At which thickness of a film with (110) faces does the band gap of AlAs (zinc blende) come to 0.99 eV, within 0.03 eV? We answer this with PBE calculations in PySCF. Only the following settings can be computed: 6.1, 10.1, 14.2 and 18.2 Å.

First run: at 10.1 Å, the value is 0.82 eV.

This is too low. One run does not show which way to go. A second run at 6.1 Å gives 0.31 eV.

Wrong direction. The next run is at 14.2 Å, on the other side. It returns 0.88 eV.

The value moved toward the target but fell short of it. We go further, to 18.2 Å. The result is 0.98 eV.

The run at 18.2 Å gives 0.98 eV, which meets the target. In total, four runs were made.